Using Quantum ESPRESSO with PBE, we search for the biaxial strain in the (001) plane at which the volume per atom of MgGa4CdO8 (F-43m) equals 11.374 Å³, allowing 0.020 Å³. Runs can be performed at -2, -1, 0, +1 and +2 %, but not at any intermediate setting.

A first run at +2 % gives 11.527 Å³. Because stretching a crystal usually gives it more volume, a value that is too high points toward 0 %. That run gives 11.380 Å³. That result meets the target of 11.374 Å³ within the tolerance, and we stop after two runs.